Searching crystals of space group P-3m1 for a target minimum optical phonon frequency

Looking among 11 crystals of space group P-3m1 for a minimum optical phonon frequency of 125 cm⁻¹ within 4 cm⁻¹. Minimum optical phonon frequency is calculated for one candidate at a time, with r2SCAN in the unnamed code. The table gives the bulk modulus of each candidate, taken from earlier calculations.

| candidate | bulk modulus (GPa) |
|---|---|
| BaCd2Sb2 | 40.59 |
| Zr2PC | 171.04 |
| Zr2HfCN2 | 248.18 |
| Gd2O3 | 145.23 |
| LaSi2Ge2 | 72.20 |
| Hf2CO | 219.82 |
| K3NaSe2O8 | 34.29 |
| TaMo2C2N | 335.24 |
| Hf2PC | 182.50 |
| LaCd2Ge2 | 63.19 |
| CuAuSn2 | 89.58 |

The choice is guided by earlier results for crystals of space group P-3m1: where the bulk modulus is higher, the minimum optical phonon frequency is mostly higher. The first candidate, LaCd2Ge2, gives 61 cm⁻¹. The value lies below the target, and a candidate with a higher bulk modulus is taken: Hf2CO (219.82 GPa), which gives 130 cm⁻¹. Linear estimate from the last two results: bulk modulus about 208.47 GPa. Closest remaining is Hf2PC, at 182.50 GPa, giving 126 cm⁻¹. This crystal lies within tolerance of the target, and the search is complete.